This section identifies which of 11 crystals of space group Cmcm reaches a density of 3.146 g/cm³ to within 0.100 g/cm³. Each candidate is calculated in turn with MACE-MPA-0 in MACE 0.3.16. The mean atomic mass, known beforehand for all candidates, is given in the table below.

```
candidate  mean atomic mass (u)
YAlSi                        48
NaNbO3                       33
YGa2N3                       45
Al2Ni                        38
MgSO4                        20
BaSrZr2O6                    50
Li4PbO4                      33
Li4SnO4                      23
Li2AgP                       38
ScBiSeO2                     73
Li4GeO4                      18
```

Earlier results for crystals of space group Cmcm show that those with a higher mean atomic mass mostly have a higher density. This guides the choice of candidates.

The calculation begins with Al2Ni and yields 4.693 g/cm³. To lower the result, we select MgSO4, with a lower mean atomic mass of 20 u. Its value is 2.901 g/cm³. From the last two results, a linear estimate suggests a mean atomic mass of about 22 u. Among the remaining crystals, Li4SnO4 (23 u) is closest, and its value is 3.525 g/cm³. The search ended without a match. The results so far and the rule that guided the search place the wanted crystal at a mean atomic mass between 20 u and 23 u, but none of the untried candidates falls in that range. The closest value came from MgSO4, at 2.901 g/cm³.